## The c-axis product of resistivity and mean free path of crystals that contain indium: selecting a candidate with a desired value

Which of 9 crystals that contain indium has a c-axis product of resistivity and mean free path of 19.9 ×10⁻¹⁶ Ω m², to within 2.0 ×10⁻¹⁶ Ω m²? To answer this, the c-axis product of resistivity and mean free path is calculated with r2SCAN in VASP 6.6.1 for one candidate at a time. The candidates, together with their Fermi velocities from earlier calculations, are listed below.

| candidate | mean Fermi velocity (×10⁵ m/s) |
|---|---|
| TiIn2Ag (P3m1) | 2.87 |
| InCuAg2 (P-6m2) | 11.12 |
| In2SbN (R3m) | 5.13 |
| InAg2Sn (P4/mmm) | 11.90 |
| In2CuIr (P4/mmm) | 4.57 |
| In2AsN (R3m) | 3.76 |
| In2Rh (P4/mmm) | 7.44 |
| In2Co (P4/mmm) | 5.05 |
| InAg2Au (P4/mmm) | 12.36 |

For crystals that contain indium, earlier results suggest that a higher Fermi velocity usually accompanies a smaller c-axis product of resistivity and mean free path, and the candidates are chosen with this in mind. The search begins with TiIn2Ag, whose c-axis product of resistivity and mean free path is calculated to be 70.9 ×10⁻¹⁶ Ω m². This result is too high, so a crystal with a higher Fermi velocity is taken next: In2Rh, with a Fermi velocity of 7.44 ×10⁵ m/s. It gives 20.7 ×10⁻¹⁶ Ω m². The result matches the target of 19.9 ×10⁻¹⁶ Ω m², so this crystal is the one sought.